Which of 12 crystals that contain germanium has a density of 5.6 g/cm³, within 0.2 g/cm³? The density is calculated for one candidate at a time, with PET-OMat-S in UPET. Already available for all candidates: the mean atomic mass.

| candidate | mean atomic mass (u) |
|---|---|
| Li2GeTeO6 (R3) | 31.0 |
| Si3GeSn (R3m) | 55.1 |
| TiNbGe2 (Pmmm) | 71.5 |
| SiGeO4 (Pmn2_1) | 27.5 |
| Ru3WGe4 (R3) | 97.2 |
| GaGeBiSe4 (I-4m2) | 95.3 |
| LiFe6Si2Ge2 (R3m) | 49.4 |
| Si6Ge5C (P3m1) | 45.3 |
| Si7Ge (I-42m) | 33.7 |
| La2MgGe2 (P4/mbm) | 89.5 |
| ZrSiGe4Sn2 (Pm) | 80.9 |
| Nb3GeN (Cmcm) | 73.1 |

For crystals that contain germanium, earlier results link mean atomic mass and density. A higher mean atomic mass mostly means a higher density. The next candidate is chosen on that basis.

Candidate 1 is GaGeBiSe4. The calculated density is 6.2 g/cm³. The result is above the target. La2MgGe2 has a lower mean atomic mass (89.5 u) and is tried next. It gives 5.7 g/cm³. This crystal fits. The search is complete after two runs.